# Pressure and the minimum direct gap of BaZnSe2 (P3m1)

This search looked for the pressure that brought the minimum direct gap of BaZnSe2 (P3m1) to 1.904 eV, within 0.008 eV, using HSE06@PBE calculations in GPAW. The crystal structures had been relaxed with PBE before these calculations. No runs were possible at settings other than 0, 0.5, 1, 1.5 and 2 GPa.

The first run, at 0 GPa, gave 1.741 eV. Because the first run had already used an extreme setting and its value was too low, the search could only move in one direction. The next run used 0.5 GPa, which gave 1.787 eV. The straight line through the two latest points met the target at about 1.77 GPa. At 2 GPa, the nearest available setting, the result was 1.902 eV. This met the target within the tolerance. In all, three runs were made.